# Finding one of the crystals that contain yttrium with the wanted maximum zone-centre phonon frequency without LO shift

Which of 9 crystals that contain yttrium has a maximum zone-centre phonon frequency without LO shift of 1454.5 cm⁻¹, within 20.0 cm⁻¹? To answer this, we calculated the maximum zone-centre phonon frequency without LO shift of the candidates one at a time, with PET-OMAD-S in UPET 0.3.1. The mean atomic mass of every candidate is already known and is listed in the table below.

| candidate | structure | mean atomic mass (u) |
|---|---|---|
| YGe | Cmcm | 80.8 |
| LuYAl6 | P4/mmm | 53.2 |
| YNiSb | half-Heusler | 89.8 |
| Y2H2C | I-4m2 | 38.4 |
| YAl3 | Cu3Au type | 42.5 |
| YAlGa2N4 | P3m1 | 38.9 |
| LaY4Mg5 | P4/mmm | 61.6 |
| YPb3 | Cu3Au type | 177.6 |
| KYCu10 | P6/mmm | 63.6 |

Among crystals that contain yttrium, a higher mean atomic mass has generally gone together with a lower maximum zone-centre phonon frequency without LO shift in earlier results, so the search was steered accordingly.

For YAlGa2N4, the first candidate, the maximum zone-centre phonon frequency without LO shift turned out to be 730.3 cm⁻¹.

This is too low, so we turned next to a crystal with a lower mean atomic mass, namely Y2H2C, whose mean atomic mass is 38.4 u. It gave 1456.2 cm⁻¹.

With this result the sought crystal had been found, and no further candidates were examined.